HgGeO3 (R32) and its density: a scan of pressure

To find the pressure giving HgGeO3 (R32) a density of 9.355 g/cm³ (tolerance 0.030 g/cm³), a series of PET-OMat-S calculations was carried out in UPET 0.3.1. Calculations are available only at 0, 3, 6 and 12 GPa.

The search begins at 0 GPa, which gives 8.705 g/cm³. At this stage the result is too low. It is known that pressure raises the density, so the search moved to 6 GPa, which gave 9.047 g/cm³. A straight line through the last two runs reaches the target at about 11.4 GPa. The nearest available setting is 12 GPa, which gives 9.348 g/cm³. As this is within the tolerance around the target, the search ends.